**Which of the crystals that contain cadmium comes closest to a target band gap?**

Calculations with PBEsol in VASP, one candidate at a time, are used to find which of 17 crystals that contain cadmium has a band gap of 0.61 eV, within 0.08 eV. From earlier calculations we already know the formation energy of every candidate. These values are collected in the following table.

```
candidate,formation energy (eV/atom)
CaCd3Ge (P4/nmm),-0.1969
ZnBe2Cd3S6 (P1),-0.7659
Hf2ZnCdO6 (R3),-2.6423
CdGe2SnO7 (C2),-1.6442
ZnCd2Sn3O6 (Cm),-1.2800
Mg5Zn3Cd2Te10 (Pm),-0.5894
KLuCdH6 (P3m1),-0.0854
CdGeAs2 (Aem2),-0.0200
Zn5Cd2Ni5 (P-3m1),-0.0069
MgZnCd2Te4 (Amm2),-0.4821
Cd2HgF6 (C2/c),-1.9187
Mg3ZnCd4Te8 (I-4m2),-0.5393
Ga2CdSnSb4 (Cm),-0.0318
LaCd2Ge2 (P-3m1),-0.3734
Cd8Te7Se (Pmm2),-0.3955
Mg3Zn3Cd2O8 (Cm),-1.8011
Mg2ZnCdTe2O2 (Pm),-1.1717
```

Since earlier results for crystals that contain cadmium show the band gap mostly falling as the formation energy rises, we choose candidates with this in mind.

1. For the first candidate, Mg3ZnCd4Te8, we obtain a band gap of 1.18 eV.
2. The result is above the target. The next candidate should have a higher formation energy, so we take KLuCdH6 (−0.0854 eV/atom) and obtain 0.62 eV.

The result fits the target of 0.61 eV, so this is the crystal we wanted. In all, the search took two runs.